For HfNiSi (half-Heusler), the maximum zone-centre phonon frequency without LO shift depends on pressure. The aim is a value of 312.1 cm⁻¹, within 2.0 cm⁻¹. The calculations are done with PBE in VASP 6.6.1. The settings at which a calculation may be performed are restricted to 0, 4, 8 and 16 GPa.

The first result is 297.5 cm⁻¹. It comes from the run at 0 GPa. An end setting was tried first, and the value was too low. The remaining settings all lie on one side of it. Next comes 8 GPa, which gives 322.9 cm⁻¹. A linear estimate from the last two runs points to about 4.6 GPa. The run at 4 GPa is the nearest possible. Its value is 310.8 cm⁻¹. This result is within the tolerance. In total the search used three runs.

The table below lists every run. The runs appear in the order in which they were made.

```
pressure (GPa)  max. phonon at Γ, no LO shift (cm⁻¹)
0                                              297.5
8                                              322.9
4                                              310.8
```